This section looks for the pressure at which the density of CaCuO2 (P4/mmm) comes to 4.843 g/cm³ (to within 0.030 g/cm³). The calculations use r2SCAN in the unnamed code. A run may be requested at 0, 5, 10 and 20 GPa, but not at any other setting.

We begin at 20 GPa, which gives 5.476 g/cm³. The current value is too high. It is known that pressure raises the density, so the appropriate next step is 10 GPa, for which the value is 5.188 g/cm³. A straight line through the last two runs reaches the target at about -2.0 GPa. The nearest available setting is 0 GPa, which gives 4.844 g/cm³. This is within the tolerance of the target, and the search is complete.